Target: a density of 14.305 g/cm³ for TaN (WC type), within 0.010 g/cm³. The setting varied is strain along [1-100] under uniaxial stress, and the density is calculated with vdW-DF using SIESTA. Runs are available only at 0, +0.8, +1.6 and +2.4 %.

A first calculation at +2.4 % returns 14.238 g/cm³. So far the value is too low, and stretching a crystal usually lowers its density. On that basis +1.6 % is next. Outcome: 14.309 g/cm³. The result meets the target (14.305 g/cm³) within tolerance. Search complete.